To find which of 12 crystals of four elements reaches a minimum direct gap of 1.57 eV within 0.10 eV, the candidates are calculated in turn with r2SCAN in the unnamed plane-wave code.

The table below lists the formation energy of each candidate, taken from earlier calculations.

| candidate | formation energy (eV/atom) |
|---|---|
| CaHf2SnO6 (Amm2) | −3.0935 |
| Sr6CSN2 (P4/mmm) | −0.4865 |
| Mg2TiGeO6 (C2/m) | −2.6631 |
| Sc2GaInO6 (R3) | −2.8559 |
| NbGa2SbO8 (Cm) | −2.1106 |
| CaHgSO (P6_3mc) | −1.5781 |
| ZrTiSn2O6 (Pmm2) | −2.5247 |
| Cd2Pb2TeS3 (R3m) | −0.5365 |
| K2AlAgCl6 (Fm-3m) | −1.7488 |
| LaYGa2O6 (P4/mmm) | −2.8366 |
| LaScTa2O8 (Cm) | −3.4134 |
| GaInSbP (R3m) | −0.3108 |

Among crystals of four elements, a higher formation energy has mostly gone with a smaller minimum direct gap in earlier results. This trend guides the choice of candidates. For the first candidate, GaInSbP, the calculation gives 0.36 eV. The result is below the target. The search therefore moves to a crystal with a lower formation energy, CaHgSO (−1.5781 eV/atom), which gives 1.16 eV. By a straight line through the two latest results, the target lies near a formation energy of −2.2276 eV/atom. So next is NbGa2SbO8, at −2.1106 eV/atom: 3.44 eV. The last two results, joined by a straight line, meet the target at a formation energy of about −1.6739 eV/atom. Of the remaining crystals, K2AlAgCl6 (−1.7488 eV/atom) is closest. It gives 2.88 eV. With the results at hand and the rule that steered the search, a suitable crystal would have a formation energy somewhere between −1.7488 eV/atom and −1.5781 eV/atom. Among the candidates not yet tried, none lies in that range, and the search is closed after four runs. For reference, the closest value found was 1.16 eV, obtained for CaHgSO.